This search aims to find the pressure at which ZrHfSe2O2 (Pmm2) attains a mean nearest-neighbour distance of 2.18 Å, to within 0.01 Å, using vdW-DF-cx calculations in SIESTA 5.4.2. Runs were possible at 0, 2.5, 5 and 10 GPa and at no other settings, which limits the question to these points.

At 0 GPa, the initial run gives 2.23 Å. The value so far was too high. Because pressure usually brings the atoms closer together, the next run used 2.5 GPa, which gave 2.21 Å. A straight line through the last two runs reaches the target at about 6.2 GPa. The nearest available setting is 5 GPa, which gives 2.20 Å. The straight line through the two latest points crosses the target at about 10.0 GPa, and the nearest available setting, 10 GPa, yields 2.18 Å. This lies within the tolerance, so the search ends here.